## Searching among crystals of space group P2_1/c that contain oxygen for a prescribed density

Calculations with Quantum ESPRESSO 7.5, using PBEsol, are performed candidate by candidate in order to find which of 12 crystals of space group P2_1/c that contain oxygen has a density of 1.929 g/cm³, within 0.200 g/cm³. The mean atomic mass is already known for every candidate and is listed in the following table.

```
candidate	mean atomic mass (u)
MoO3	36.0
Ca2TaBiO6	56.6
Ba2TaBiO6	76.1
VRuO4	36.0
Bi2O3	93.2
CsHSO4	32.9
NaBO2	16.4
TaPO	76.0
SiGeO4	27.5
VO2	27.6
Na2Zn2O3	32.1
Sr2TaBiO6	66.1
```

The choice is guided by earlier results for crystals of space group P2_1/c that contain oxygen, in which the density is mostly higher where the mean atomic mass is higher.

1. For Ca2TaBiO6, the first crystal calculated, the density is 6.866 g/cm³.
2. This is too high, so a crystal with a lower mean atomic mass is taken next: SiGeO4, whose mean atomic mass is 27.5 u. It gives 5.318 g/cm³.
3. The next candidate, NaBO2, has a lower mean atomic mass, namely 16.4 u, since the last result was too high. Its value is 2.068 g/cm³.

The result agrees with the target of 1.929 g/cm³ to within the tolerance, so this crystal is the one required.